Which of 13 crystals of space group P3m1 that contain phosphorus has a bulk modulus of 56.49 GPa, to within 5.00 GPa, is determined by calculating one candidate after another with PBEsol in the unnamed plane-wave code.

For each candidate, the mean nearest-neighbour distance has been obtained in earlier calculations. These values are collected in the table below.

| candidate | mean nearest-neighbour distance (Å) |
|---|---|
| GaIn5SbP5 | 2.5259 |
| Al4PN3 | 1.9484 |
| Al2AsP | 2.3949 |
| In6SbP5 | 2.5683 |
| InB2SbP2 | 2.1524 |
| GaB2SbP2 | 2.1110 |
| GaAlP2 | 2.3596 |
| Ga3SbAsP | 2.4341 |
| HfTiPC | 2.2946 |
| Al2In4PN5 | 2.0848 |
| In4SbAs2P | 2.6288 |
| Al3GaP2N2 | 2.0295 |
| TaVMoP3 | 2.4175 |

Earlier results for crystals of space group P3m1 that contain phosphorus show that those with a larger mean nearest-neighbour distance mostly have a lower bulk modulus. This was used to guide the choice of candidates.

The first candidate is Ga3SbAsP, for which a bulk modulus of 65.21 GPa is obtained.

This result is too high, so a crystal with a larger mean nearest-neighbour distance is taken next: GaIn5SbP5, with a mean nearest-neighbour distance of 2.5259 Å. It gives 62.07 GPa.

Since the value is too high, the search moves to a larger mean nearest-neighbour distance. For In6SbP5, with 2.5683 Å, 60.64 GPa is obtained.

This is within the tolerance of the target, 56.49 GPa, and this crystal is therefore identified as the one sought. The search ended after three runs.